Which of 11 films that contain nickel attains a work function of 4.649 eV, within a tolerance of 0.020 eV? Candidates are calculated in turn, at the PBE level in GPAW. For each candidate the mean nearest-neighbour distance has been computed before, and the results are set out here.

```json
[
  {"candidate": "CoNiSi4(101)", "crystal structure": "P4/mmm", "film": "12.4 Å", "mean nearest-neighbour distance (Å)": 2.3134},
  {"candidate": "NiPdGe2(100)", "crystal structure": "Pmn2_1", "film": "5.3 Å", "mean nearest-neighbour distance (Å)": 2.3837},
  {"candidate": "Nb3Ni2(110)", "crystal structure": "–", "film": "12 Å, Ni at the surface", "mean nearest-neighbour distance (Å)": 2.5645},
  {"candidate": "CoNiCuMo(100)", "crystal structure": "I-4m2", "film": "5.4 Å", "mean nearest-neighbour distance (Å)": 2.4761},
  {"candidate": "NiCu2Sn(001)", "crystal structure": "Cmcm", "film": "4.3 Å", "mean nearest-neighbour distance (Å)": 2.5341},
  {"candidate": "Ni2B(101)", "crystal structure": "I4/mcm", "film": "8.1 Å", "mean nearest-neighbour distance (Å)": 2.0489},
  {"candidate": "FeCoNi2B2(110)", "crystal structure": "Fmm2", "film": "7.3 Å", "mean nearest-neighbour distance (Å)": 2.0346},
  {"candidate": "Ni2Ge3(10-10)", "crystal structure": "P-3m1", "film": "10.5 Å", "mean nearest-neighbour distance (Å)": 2.3826},
  {"candidate": "NiPd2IrGe2(001)", "crystal structure": "P-4m2", "film": "12.9 Å", "mean nearest-neighbour distance (Å)": 2.4974},
  {"candidate": "Fe2NiCu(110)", "crystal structure": "P4/mmm", "film": "5.4 Å", "mean nearest-neighbour distance (Å)": 2.4707},
  {"candidate": "NiRuSiGe(100)", "crystal structure": "P2_1", "film": "14.0 Å", "mean nearest-neighbour distance (Å)": 2.4144}
]
```

In earlier results for films that contain nickel, the mean nearest-neighbour distances and work functions have mostly moved in opposite directions, a larger mean nearest-neighbour distance usually meaning a smaller work function. The selection follows this pattern.

The first candidate is Nb3Ni2(110), whose work function comes out at 4.138 eV.

This is too low, so a crystal with a smaller mean nearest-neighbour distance is taken next: Ni2B(101), whose mean nearest-neighbour distance is 2.0489 Å. It gives 4.844 eV.

The next candidate, CoNiSi4(101), has a larger mean nearest-neighbour distance, namely 2.3134 Å, since the last result was too high. Its value is 4.893 eV.

The calculation for CoNiSi4(101) runs counter to the rule of thumb and takes the result further from the target. Clearly, the mean nearest-neighbour distance is not the whole story, and the search continues. To lower the result, a candidate with a larger mean nearest-neighbour distance is needed, and NiPd2IrGe2(001) (2.4974 Å) is calculated next, giving 4.620 eV.

A linear estimate places the target at a mean nearest-neighbour distance of about 2.4779 Å, and the remaining candidate nearest to it is CoNiCuMo(100), whose mean nearest-neighbour distance is 2.4761 Å. Its result is 4.645 eV.

The result agrees with the target of 4.649 eV to within the tolerance, so this crystal is the one required.